Which of 13 crystals of space group R-3m that contain nitrogen has an elastic constant C33 of 319.6 GPa, within 8.0 GPa? The elastic constant C33 is calculated with PBE in the unnamed plane-wave code, one candidate at a time.

From previous calculations, the mean nearest-neighbour distance of each candidate is as follows.

| candidate | mean nearest-neighbour distance (Å) |
|---|---|
| ZrGeN2 | 2.3007 |
| YSc4N5 | 2.2876 |
| Sc2CN | 2.2814 |
| Sc3InN4 | 2.2665 |
| GeSnN2 | 2.3207 |
| Y2CN | 2.4832 |
| SiGe3Sn2N8 | 1.9855 |
| Y3In2N5 | 2.4072 |
| Sc4GaN5 | 2.2262 |
| Ti6NbN7 | 2.1287 |
| Sc4AlN5 | 2.2064 |
| LaY4N5 | 2.4825 |
| Sc4InN5 | 2.2645 |

Past results for crystals of space group R-3m that contain nitrogen: where the mean nearest-neighbour distance is larger, the elastic constant C33 is mostly lower. Choosing candidates on that basis. Run 1: Y3In2N5, with an elastic constant C33 of 291.5 GPa. The value is too low, so the next pick has a smaller mean nearest-neighbour distance. GeSnN2, with 2.3207 Å, gives 212.7 GPa. GeSnN2 breaks the rule of thumb, moving away from the target. So the mean nearest-neighbour distance does not settle the matter by itself. Carrying on. Going to a smaller mean nearest-neighbour distance because the value is too low: Ti6NbN7, mean nearest-neighbour distance 2.1287 Å, result 485.4 GPa. From a linear estimate the target should lie at a mean nearest-neighbour distance of about 2.2454 Å. The nearest candidate still untried is Sc4InN5, at 2.2645 Å, which gives 387.1 GPa. A straight line through the last two results puts the target at a mean nearest-neighbour distance of about 2.3578 Å. Nearest of those left is ZrGeN2, at 2.3007 Å, and it gives 316.6 GPa. This crystal meets the target of 319.6 GPa. Search ended after five runs.